# A crystal with the target band gap among crystals of space group Pmc2_1

Which of these 11 crystals of space group Pmc2_1 has a band gap of 1.578 eV, within 0.090 eV? I answered this with mBJ calculations in VASP 6.6.1, one candidate after another. I used structures relaxed with PBEsol as input for these calculations.

I already have the mean atomic mass for all candidates, as follows.

| candidate | mean atomic mass (u) |
|---|---|
| Pb2TeSe | 155 |
| ZnCdGeO4 | 45 |
| GaInN2 | 53 |
| B2PN | 17 |
| WGeO5 | 48 |
| InAlN2 | 42 |
| MgZnO2 | 30 |
| CdCuGeO4 | 45 |
| ZnCdO2 | 52 |
| ZnGeN2 | 42 |
| Al2AsP | 40 |

The choice is guided by earlier results for crystals of space group Pmc2_1, where a higher mean atomic mass has mostly come with a smaller band gap. The first candidate is ZnCdO2, and its band gap comes out as 1.772 eV. The result is too high. Next is GaInN2, whose mean atomic mass is higher at 53 u, and it gives 1.638 eV. So this is the one, found after two runs.